Among 14 crystals of space group P4/nmm that contain fluorine, a crystal with an effective electron mass of 0.203 mₑ within 0.010 mₑ is sought. The candidates are calculated one after another with PBEsol in VASP. Earlier calculations provide the band gap for each candidate, as summarized below.

| candidate | band gap (eV) |
|---|---|
| SrCdF4 | 3.690 |
| BaCuSF | 1.504 |
| SrMgF4 | 5.840 |
| BaAgSF | 1.474 |
| PbClF | 3.352 |
| CaZnAsF | 1.073 |
| CaHgF4 | 1.980 |
| SrCdBiF | 0.396 |
| BaCdPF | 1.047 |
| BaClF | 5.225 |
| SrZnPF | 0.801 |
| LaTeF | 0.446 |
| SrCdSbF | 0.697 |
| BaBrF | 4.685 |

Earlier results indicate that, within crystals of space group P4/nmm that contain fluorine, the effective electron mass mostly rises with the band gap: those with a larger band gap have a larger effective electron mass. The search was directed on this basis.

A value of 0.247 mₑ is found for the first candidate, SrZnPF.

To lower the result, a crystal with a smaller band gap is selected: SrCdBiF (0.396 eV). Its calculation yields 0.070 mₑ.

A straight line through the last two results places the target at a band gap of about 0.700 eV. Of the remaining candidates, SrCdSbF comes nearest (0.697 eV) and gives 0.200 mₑ.

This crystal meets the target within the tolerance and is thus the one being looked for.